Tuning the mean nearest-neighbour distance of YSc2In2N5 (C2/m) through the share of In replaced by Al

The aim here is to find the share of In replaced by Al at which YSc2In2N5 (C2/m) has a mean nearest-neighbour distance of 2.249 Å, to within 0.010 Å, using SevenNet-0 in SevenNet. The calculations are limited to a fixed set of settings, namely 0, 25, 50, 75 and 100 %.

The search begins at 0 %, with a result of 2.290 Å. Next came 50 %, which gave 2.189 Å. It was chosen because the first run, made at the outermost setting, had produced a value that was too high, leaving only the settings on one side. From a linear estimate based on the last two runs, the target lies at about 20 %. Running at 25 %, the nearest available setting, yields 2.224 Å. The target of 2.249 Å falls in the gap between two neighbouring settings, 0 % and 25 %. Since neither result is within the tolerance, there is no setting to report. The best available is 25 %, which gives 2.224 Å, and a linear estimate between the two places the target at about 16 %.